Using PBEsol in VASP 6.6.1, I searched for the biaxial strain in the (0001) plane at which Ru (hcp) has an in-plane stress of -7.97 GPa, within 0.70 GPa. The answer has to come from runs at -1, -0.5, +0.5 and +1 %, as I cannot run at any other setting.

A first calculation at +0.5 % gives 3.45 GPa.

So far the value is too high. Since more stretching needs more tensile stress, I moved to -1 %, which gives -7.75 GPa.

I accepted this value, since it lies within the tolerance, and made no further runs.